**A crystal with the wanted band gap among crystals that contain aluminium**

The target was a band gap of 0.85 eV, within 0.10 eV. The candidates were 10 crystals that contain aluminium. I calculated one at a time, with PBEsol+D3(BJ) in Quantum ESPRESSO. The structures were relaxed with PBEsol before these calculations. Here are the candidates with their known mean atomic masses:

| candidate | structure | mean atomic mass (u) |
|---|---|---|
| AlN | wurtzite | 20.5 |
| Cs2Al2Br3Cl3 | Fmm2 | 66.6 |
| AlGaO3 | R3c | 28.9 |
| InAlN2 | P3m1 | 42.5 |
| Al7SbAs5P | R3m | 51.2 |
| AlP | zinc blende | 29.0 |
| AlBSbP | P3m1 | 47.6 |
| AlGaInSb3 | P3m1 | 96.1 |
| AlGa3O6 | R3 | 33.2 |
| AlGa2InSe6 | Cm | 75.5 |

Earlier results help here. For crystals that contain aluminium, those with a higher mean atomic mass mostly show a smaller band gap. So the mean atomic mass guides the search.

The first candidate was AlP. Its band gap came out at 1.45 eV. That is too high, so I picked a crystal with a higher mean atomic mass: InAlN2, at 42.5 u. It gave 0.91 eV. This one fits, so I stopped here.